## Selecting crystals of space group R3m by their effective hole mass

We looked for an effective hole mass of 1.00 mₑ, within 0.03 mₑ, among 11 crystals of space group R3m. One candidate at a time was calculated with LDA in SIESTA. The calculations used structures that had previously been relaxed with PBEsol.

The table below lists the band gap of each candidate, taken from earlier calculations.

\begin{tabular}{lr}
\hline
candidate & band gap (eV) \\
\hline
Al4GaSb5 & 0.602 \\
Sc2ZnO4 & 2.659 \\
Zn8TeSe7 & 0.429 \\
Zn3BeSeS3 & 2.049 \\
Al2AsP & 1.286 \\
Mg3Zn2Se2S3 & 2.051 \\
AlGa2In2P5 & 0.873 \\
Zn2Pb3Se2S3 & 0.741 \\
K2TeI3Cl3 & 1.664 \\
GaIn3P4 & 0.486 \\
ScZnAlO4 & 2.548 \\
\hline
\end{tabular}

For crystals of space group R3m, earlier results indicate that the effective hole mass is mostly larger where the band gap is larger. The choice of candidates follows this trend.

The first calculation, for Al2AsP, gave 0.27 mₑ. With the result below the target, we turned to ScZnAlO4, whose band gap of 2.548 eV is larger. It yielded 1.00 mₑ. It is therefore the crystal that was looked for. The search required two runs.